We search 12 crystals of the Cu3Au type for a shear modulus of 34.77 GPa, within 2.00 GPa, using EAM calculations in LAMMPS, one candidate after another. Before starting, look at the mean nearest-neighbour distance of the candidates, which earlier calculations provide:

| candidate | mean nearest-neighbour distance (Å) |
|---|---|
| Ag3Pd | 2.85 |
| Pd3Pt | 2.75 |
| NiCu3 | 2.54 |
| Ag3Pb | 3.06 |
| Cu3Pd | 2.62 |
| Fe3Pt | 2.57 |
| AlAu3 | 2.88 |
| Au3Pb | 3.05 |
| Ni3Pd | 2.57 |
| AlAg3 | 2.88 |
| AlNi3 | 2.50 |
| AlCu3 | 2.57 |

Earlier results for crystals of the Cu3Au type show that those with a larger mean nearest-neighbour distance mostly have a lower shear modulus, and this guides the choice.

1. The first candidate is NiCu3, with a shear modulus of 61.11 GPa.
2. Too high. A larger mean nearest-neighbour distance is needed, so Ag3Pd (2.85 Å) is next, giving 36.65 GPa.

The search among the candidates therefore ends with this crystal, whose result lies within the tolerance.